For AlGa2As3 (Imm2), the aim is to find the biaxial strain in the (001) plane at which the volume per atom comes to 23.94 Å³, within 0.04 Å³, using SevenNet-l3i5 calculations in SevenNet. Only the settings -2, -1, 0, +1 and +2 % were available for the runs.

With 0 % as the first setting, the result is 23.81 Å³. It is known that stretching a crystal usually gives it more volume. With the present value too low, the next run therefore uses +2 %, which yields 24.23 Å³. According to a linear estimate from the last two runs, the target lies near +0.6 %. The closest available setting, +1 %, gives 24.03 Å³. The search ends without a match. Between 0 % and +1 %, which are neighbours among the available settings, the result passes the target of 23.94 Å³, yet both values stay outside the tolerance. Of the two, +1 % comes closest, at 24.03 Å³, and linear interpolation places the target near +0.6 %.